### Searching crystals that contain magnesium for a target density

Which of 8 crystals that contain magnesium has a density of 5.348 g/cm³, within 0.060 g/cm³? The density is calculated with SevenNet-l3i5+D3(BJ) in SevenNet 0.13.0, one candidate at a time. The mean atomic mass of each candidate is already known and is listed below.

```json
[
  {"candidate": "MgZn3HgS5", "structure": "R3m", "mean atomic mass (u)": 58.13},
  {"candidate": "Mg4Si3GeN8", "structure": "P1", "mean atomic mass (u)": 22.89},
  {"candidate": "Mg2CdHg2S5", "structure": "I-4m2", "mean atomic mass (u)": 72.25},
  {"candidate": "Mg2GeSnO6", "structure": "Cc", "mean atomic mass (u)": 33.59},
  {"candidate": "MgZn3Te4", "structure": "P3m1", "mean atomic mass (u)": 91.36},
  {"candidate": "MgZn4CdTe6", "structure": "Cm", "mean atomic mass (u)": 96.99},
  {"candidate": "MgCd2HgTe4", "structure": "Cm", "mean atomic mass (u)": 120.01},
  {"candidate": "MgIn2S4", "structure": "P6_3mc", "mean atomic mass (u)": 54.60}
]
```

Since earlier results for crystals that contain magnesium show a higher mean atomic mass mostly going with a higher density, the mean atomic mass is used to guide the choice. For the first candidate, Mg2GeSnO6, the calculated density is 4.328 g/cm³. This is too low, so a crystal with a higher mean atomic mass is next: MgZn3Te4, whose mean atomic mass is 91.36 u. It gives 5.133 g/cm³. According to a straight line through the last two results, a mean atomic mass of about 106.79 u should meet the target. The closest of the remaining crystals is MgZn4CdTe6, with 96.99 u, which gives 5.331 g/cm³. This crystal is the one that was looked for, and the search ends after three runs.